For HfN (rock salt), the share of N replaced by C giving a lattice parameter a of 4.651 Å within 0.005 Å is located with PBE calculations in Quantum ESPRESSO. Calculations are available only at 0, 25, 50, 75 and 100 %.

The first run, at 50 %, gives 4.598 Å. This falls short of the target, and a single point does not show which way to move. A run at 0 % gives 4.544 Å. From a straight line through the last two results, the target lies at about 99 %. We run at 100 %, the nearest setting available, and obtain 4.652 Å. The target of 4.651 Å is thus met within tolerance, after three runs.